The question was at which thickness of a film with (100) faces the surface energy of ZnGeN2 (Pna2_1) reaches 2.001 J/m², within 0.002 J/m². I answered it with LDA calculations in GPAW. For the setting itself, the options are limited to 5.4, 8.1, 10.8 and 13.5 Å.

I started at 5.4 Å, which gave 1.820 J/m². After the first result came back too low at an end of the range, the search could only go one way. 8.1 Å was next in line and returned 1.967 J/m².

Since the last step moved toward the target without reaching it, I continued to 10.8 Å and got 1.995 J/m². Moving further in the same direction, to 13.5 Å, gave 2.000 J/m². That was close enough, so the search ended after four runs.